The aim here is to find the biaxial strain in the (100) plane at which the minimum direct gap of Ga8As3P5 (Pm) reaches 0.830 eV, within 0.007 eV. Calculations with PBE in Quantum ESPRESSO 7.5 provide the answer. Because runs can only be performed at 0, +0.5, +1 and +1.5 %, the question comes down to choosing among these settings.

The first run, at 0 %, gives 0.888 eV. The search began at the edge of the range, where the result turned out too high. That narrowed the options to settings on one side only, and the following run, with +0.5 %, gives 0.881 eV.

The last step went the right way but not far enough, so the next run goes further, to +1.5 %. It gives 0.739 eV. A linear estimate from the last two runs points to roughly +0.86 %, so the next run uses the nearest available setting, +1 %, and yields 0.833 eV. The result sits close enough to the target to count as a hit, and the search finishes after four runs.